For PbO (P4/nmm), the question is what number of layers gives an electron affinity of 2.567 eV, within 0.030 eV. Runs at different settings were calculated in the unnamed code with rVV10. No settings other than 1, 2, 3 and 4 layers can be used in the calculations.

At 1 layer, the first calculation gives 2.253 eV. Since the first result was too low and it came from the setting at the very end of the range, the search had to move in the only direction left. This led to 3 layers, which gave 2.834 eV. With the target between the results for 1 layer and 3 layers, the setting 2 layers is tried next. It gives 2.573 eV. The run at 2 layers gives 2.573 eV, which is close enough to 2.567 eV. This took three runs.